Targeting a prescribed lattice parameter b of Zr2HfO6 (Immm) via the pressure

Objective: the pressure at which Zr2HfO6 (Immm) has a lattice parameter b of 5.025 Å, to within 0.005 Å. Method: PET-OMat-S as implemented in UPET 0.3.1. Calculations are available only at the following settings: 0, 4, 8, 12 and 16 GPa.

The search starts at 0 GPa, giving 5.102 Å. The current value is too high. Since pressure usually shortens the lattice parameters, the next run uses 8 GPa and gives 5.049 Å. Taking the last two results as linear gives about 11.6 GPa for the target. The nearest available setting is 12 GPa, with 5.025 Å. With this result inside the tolerance, the search concludes after three runs.